At which biaxial strain in the (100) plane does the mean nearest-neighbour distance of SrSi (Cmcm) come to 2.855 Å, within 0.002 Å? This was determined from PET-OMAD-S calculations performed in UPET 0.3.1. Runs are available at -1.2, 0, +1.2 and +2.4 % and at no other settings.

An initial calculation at 0 % returned 2.842 Å.

The value obtained so far was too low. Since stretching a crystal usually moves its atoms apart, the next run used +1.2 %, which gave 2.854 Å. The result is within the tolerance, and no further runs were needed. In total the search took two runs.